The task is to find, among 12 crystals that contain arsenic, one with a volume per atom of 27.38 Å³, within 0.10 Å³. Candidates are calculated one by one with GFN1-xTB in tblite.

The mean atomic mass of each candidate is already known:

| candidate | structure | mean atomic mass (u) |
|---|---|---|
| Ga5In3As8 | Pm | 81 |
| Al4Ga3As6P | Cm | 57 |
| In5As3P2 | R3m | 86 |
| Al6SbAs2P3 | P3m1 | 44 |
| B3As2N | P3m1 | 33 |
| Ga3BAs4 | R3m | 65 |
| Al8AsP7 | R3m | 32 |
| Al4As3P | R3m | 45 |
| Al3GaIn4As2P6 | Pm | 59 |
| Al2Ga4As5P | Cm | 62 |
| AlGa3SbAs3 | Amm2 | 73 |
| Al4Ga3InAs2P6 | Cm | 48 |

Earlier data on crystals that contain arsenic help here. Those with a higher mean atomic mass tend to have a larger volume per atom. So the mean atomic mass points to the next candidate.

1. Al8AsP7 is calculated first. It gives 21.49 Å³.
2. Too low. Next comes a crystal with a higher mean atomic mass, Al4Ga3As6P (57 u). Result: 22.45 Å³.
3. The value falls short. The choice moves to a higher mean atomic mass: Ga5In3As8, at 81 u. It gives 24.43 Å³.
4. Since the result is too low, the next candidate has a higher mean atomic mass. This is In5As3P2, with 86 u. Its result: 27.40 Å³.

The tolerance is met, so this is the crystal we wanted.